Looking among films with (110) faces for one with a given ionisation energy

To find a crystal among 11 films with (110) faces with an ionisation energy of 5.36 eV (within 0.20 eV), I calculated candidates one at a time using PBE in CP2K. Before these runs, all structures were relaxed with PBEsol. The table below lists the band gap of each candidate, as known from earlier calculations.

| candidate | crystal structure | film | band gap (eV) |
|---|---|---|---|
| Al5P3N2(110) | – | 10 Å, N at the surface | 0.22 |
| Rb2NiF6(110) | Fm-3m | 11.9 Å | 1.55 |
| Pb4TeSe2S(110) | P4mm | 15.4 Å | 0.38 |
| GaP(110) | zinc blende | 7.7 Å | 1.22 |
| Pb2TeSe(110) | Pmc2_1 | 6.3 Å | 1.03 |
| Sc4GaN5(110) | C2/m | 8.9 Å | 0.86 |
| SiGeO4(110) | I4_1md | 4.3 Å | 3.19 |
| SrCaPBr(110) | – | 9 Å, Ca at the surface | 0.87 |
| CsRbNiF6(110) | F-43m | 12.3 Å | 1.58 |
| InCuSe2(110) | I-42d | 8.2 Å | 0.70 |
| TaBO4(110) | I4_1/amd | 4.4 Å | 3.02 |

The choice is guided by a trend seen in earlier results for films with (110) faces: a larger band gap mostly goes with a higher ionisation energy.

1. I began with Rb2NiF6(110) and got an ionisation energy of 7.79 eV.
2. To bring the value down, Pb4TeSe2S(110) is next, as its band gap is smaller (0.38 eV). The result is 4.34 eV.
3. From a linear estimate, the target should be near a band gap of 0.73 eV. Among the remaining crystals, InCuSe2(110) (0.70 eV) is closest and gives 4.99 eV.
4. The last two results, joined by a straight line, reach the target at a band gap of about 0.88 eV. So next is SrCaPBr(110), with 0.87 eV, giving 3.35 eV.
5. Against expectation, SrCaPBr(110) lands further from the target, which shows that band gap isn't the only factor. Since the result is below the target, I picked GaP(110), with a larger band gap of 1.22 eV, and got 5.40 eV.

This crystal matches 5.36 eV within tolerance, which ends the search.